I looked for the biaxial strain in the (110) plane that gives Si3N4 (Fd-3m) an in-plane stress of 11.71 GPa, allowing 1.00 GPa either way. The calculations use PBEsol in VASP. The available runs cover -1.6, -0.8, +0.8 and +1.6 % and nothing in between.

I start at −0.8 % and get −6.37 GPa. With the value too low, I used what is known from physics: more stretching needs more tensile stress. That pointed me to +1.6 %, and the run gave 11.69 GPa. With 11.69 GPa at +1.6 %, the target is met after two runs.